At which biaxial strain in the (0001) plane does the mean nearest-neighbour distance of Zn2PCl (P3m1) reach 2.295 Å, within 0.002 Å? This is determined here through LDA calculations in VASP. Calculations are available only at the following settings: -3.6, -2.4, -1.2 and 0 %.

A first calculation is made at −3.6 %, with the result 2.265 Å.

At this stage the result is too low. It is known that stretching a crystal usually moves its atoms apart. The search therefore moves to −2.4 %, where the value is 2.280 Å.

On a linear estimate from the last two runs, about −1.2 % is required. The run at −1.2 %, closest to this, gives 2.294 Å.

With this result inside the tolerance, the search stops.